### Which of the crystals of space group C2 has the minimum direct gap we are after?

We have 15 crystals of space group C2 and want one whose minimum direct gap is 2.008 eV, give or take 0.200 eV. The minimum direct gap is calculated with GPAW at the r2SCAN level, one crystal at a time. Earlier calculations provide the following values of the mean nearest-neighbour distance for the candidates.

| candidate | mean nearest-neighbour distance (Å) |
|---|---|
| Cs2AlGaS4 | 2.6223 |
| YInSi2O7 | 1.7357 |
| Al3GaOs2 | 2.5805 |
| Zn2Si2As3P | 2.3301 |
| Zn4Hg2Te4SeS | 2.5572 |
| Si2SnO6 | 1.6590 |
| Si11Ge | 2.3614 |
| Al2GaIn5Te8 | 2.7687 |
| ZnAlInTe2S2 | 2.4186 |
| Si2GePbO8 | 1.6786 |
| LuScSi2O7 | 1.7281 |
| SiGeO4 | 1.6774 |
| AlIn3As2N2 | 2.1600 |
| Cd4P6ICl | 2.4342 |
| Zr3Ge3N8 | 1.8910 |

Among crystals of space group C2, a larger mean nearest-neighbour distance has mostly gone with a smaller minimum direct gap in earlier results, and this helps us decide what to try next. We start with Si2SnO6, whose minimum direct gap comes out as 4.388 eV. We are above the target, so we go to AlIn3As2N2, whose mean nearest-neighbour distance is larger at 2.1600 Å. This gives 0.301 eV. If we draw a straight line through the last two results, the target falls at a mean nearest-neighbour distance of roughly 1.9507 Å. The closest remaining candidate is Zr3Ge3N8 (1.8910 Å), which gives 2.017 eV. That is close enough to the target of 2.008 eV, so the search ends with this crystal.